### Finding the share of Nb replaced by Ta that gives Nb3Sb (Pm-3n) a target volume per atom

Aim: find the share of Nb replaced by Ta at which Nb3Sb (Pm-3n) has a volume per atom of 18.677 Å³, within 0.020 Å³, using MACE-MPA-0 in MACE. Runs are possible only at 0, 33.3, 66.7, 83.3 and 100 %.

At 0 %, the first run gives 18.819 Å³. Because the first run already sits at the end of the available range and its result is too high, the search continues on the one remaining side with 33.3 %, which yields 18.690 Å³. The result is within tolerance, which ends the search after two runs.